### Matching a target volume per atom of LuMg (CsCl type) through adjustment of the share of Lu replaced by Sc

The question considered here is which share of Lu replaced by Sc brings the volume per atom of LuMg (CsCl type) to 22.59 Å³, to within 0.10 Å³. It is answered by calculations in VASP 6.6.1 with PBEsol. Runs were possible at 0, 33.3, 66.7 and 100 % only, and the discussion below is confined to these settings.

At 66.7 %, the initial calculation yields a value of 23.38 Å³. This value is above the target, and a single run does not reveal in which direction the setting should change. A second calculation is therefore made at 0 %, giving 24.87 Å³. Since the change went the wrong way, the setting is moved to the opposite side, to 100 %. The result there is 22.62 Å³. This is sufficiently close to the target value of 22.59 Å³, and the search ends here.